The task is to find the pressure that brings the mean nearest-neighbour distance of MgZnSe2 (R-3m) to 2.6339 Å within 0.0008 Å. To this end, calculations were performed with LDA in CP2K. It should be noted that results can be obtained only at 0, 0.5, 1 and 1.5 GPa.

The initial run was made at 0 GPa and produced 2.6499 Å. The value obtained so far is too high. Since pressure usually brings the atoms closer together, the next run was made at 0.5 GPa, which gives 2.6444 Å.

On a straight-line estimate through the last two results, the target lies at about 1.45 GPa. The next run was therefore made at 1.5 GPa, the nearest possible setting, and gave 2.6340 Å. The search is therefore complete, having required three runs in total.

The runs described above are listed below in the order in which they were carried out.

```
pressure (GPa)  mean nearest-neighbour distance (Å)
0                                            2.6499
0.5                                          2.6444
1.5                                          2.6340
```